Selecting among crystals that contain platinum by density

Among 13 crystals that contain platinum, we seek one with a density of 9.86 g/cm³, allowing a deviation of 0.20 g/cm³. Each candidate is calculated separately with PBEsol, using VASP.

For every candidate, the mean atomic mass is known in advance and is listed in the following table.

| candidate | mean atomic mass (u) |
|---|---|
| Pd3PtSiGe3 (Pm) | 95.04 |
| LaZn2Pt3 (Cmmm) | 142.48 |
| Mn2FeCu4Pt (Pmm2) | 76.87 |
| FeNi2Pt (Pmma) | 92.08 |
| Nb2FePt3 (R-3m) | 137.82 |
| SrPtSn3 (I4mm) | 127.77 |
| MnFeNi5Pt (Amm2) | 74.92 |
| Al4Pt (I4/m) | 60.60 |
| Fe3CoNi5Pt3 (Pmm2) | 92.10 |
| Al2PtIr (P4/mmm) | 110.32 |
| PdPt3Si4 (Pmc2_1) | 100.50 |
| Co2Ni2Pd3Pt (Amm2) | 93.70 |
| TiAlPt (P6_3/mmc) | 89.98 |

The choice of candidates followed a trend seen in earlier results for crystals that contain platinum, where a higher mean atomic mass mostly comes with a higher density. The search begins with Nb2FePt3, and the calculation gives 14.86 g/cm³. That result is too high, so the next candidate is a crystal with a lower mean atomic mass: TiAlPt, whose mean atomic mass is 89.98 u. It gives 9.96 g/cm³. This crystal is therefore the one the search was looking for, found after two runs.